Which of 13 crystals of space group C2 comes to a Debye temperature of 791 K, within 10 K, was determined through successive SevenNet-l3i5 calculations in SevenNet 0.13.0, one candidate per run.

Earlier calculations give the mean nearest-neighbour distance for each candidate, as shown below.

| candidate | mean nearest-neighbour distance (Å) |
|---|---|
| Zn4SiGe3As8 | 2.428 |
| SiC3O8 | 1.392 |
| ScInSiGeO7 | 1.774 |
| Ga2NiSe2S2 | 2.292 |
| Sc2TaNbO8 | 1.952 |
| RbK3Ta4O12 | 2.084 |
| Al2Ga2InSb5 | 2.706 |
| Si2GeSnO8 | 1.673 |
| YScTa2O8 | 1.967 |
| Ga3In2Sb5 | 2.725 |
| Au2AsPO8 | 1.708 |
| NaLiTaNbO6 | 2.020 |
| Mg3ZnGe4O12 | 1.821 |

For crystals of space group C2, earlier calculations indicate that the Debye temperature is mostly lower where the mean nearest-neighbour distance is larger. The search made use of this.

For NaLiTaNbO6, the first crystal calculated, the Debye temperature is 293 K. As the value is below the target, SiC3O8 is chosen next for its smaller mean nearest-neighbour distance of 1.392 Å, and it gives 789 K. Its result meets the target of 791 K within the tolerance, which identifies it as the crystal sought.